For Cs2LiLaCl6 (Fm-3m), we search for the share of Cs replaced by K that gives a mean nearest-neighbour distance of 2.8687 Å, within 0.0040 Å, using PET-OMat-S as implemented in UPET 0.3.1. We compute this quantity only at 0, 25, 50, 75 and 100 %.

The search begins at 0 %, which yields 2.8940 Å. Because the first run sits at an extreme setting and its value exceeds the target, every remaining candidate lies on one side. The next run uses 50 % and yields 2.8599 Å. The target lies between the results at 0 % and 50 %, so we run at 25 % next, which gives 2.8693 Å. With this value inside the tolerance around the target of 2.8687 Å, the search concludes.